### Finding the biaxial strain in the (001) plane that gives Si2GeO6 (C2) the wanted density

This section looks for the biaxial strain in the (001) plane that brings the density of Si2GeO6 (C2) to 3.129 g/cm³ within 0.010 g/cm³. Each run is a PBEsol calculation in ABINIT 10.8.3. The available settings are -2.4, -1.2, 0, +1.2 and +2.4 %. Nothing in between can be computed.

We start at 0 % and get 3.186 g/cm³. We know that stretching a crystal usually lowers its density. With the current value too high, that points towards +1.2 %, and the run there gives 3.123 g/cm³. This value is close enough to the target, and we stop after two runs. For the record, interpolation between runs gives about +1.09 % for exactly 3.129 g/cm³.